The volume per atom of In2BiP (R3m) is to be brought to 31.105 Å³, within 0.010 Å³, by choosing the strain along [11-20] under uniaxial stress. PBEsol calculations in VASP are used. Calculations are available only at -2.4, -1.6, -0.8 and 0 %.

A first calculation at 0 % yields 31.265 Å³.

The result so far was too high. Since stretching a crystal usually gives it more volume, the next run used -1.6 %. It gave 31.111 Å³.

The value is within the tolerance of the target, so the search stopped.